This search concerns LiMg2Pt (Heusler) and its volume per atom. The target is 17.143 Å³, with a tolerance of 0.050 Å³. The setting to vary is the biaxial strain in the (111) plane, and the runs use PBE in SIESTA. The only settings that can be computed are -1, 0, +1 and +2 %.

We begin with a run at 0 %. This gives 16.712 Å³.

At this point the value is too low. The relevant fact is that stretching a crystal usually gives it more volume. This points to +2 % as the next setting. The run gives 17.258 Å³.

One result is above the target and one below, at 0 % and +2 %. The next run uses +1 %, a setting between them. The result is 16.986 Å³.

No available setting meets the target. The results for +1 % and +2 % lie on either side of 17.143 Å³. Both miss the tolerance. The closest is +2 %, which gives 17.258 Å³. Straight-line interpolation puts the target at about +1.6 %.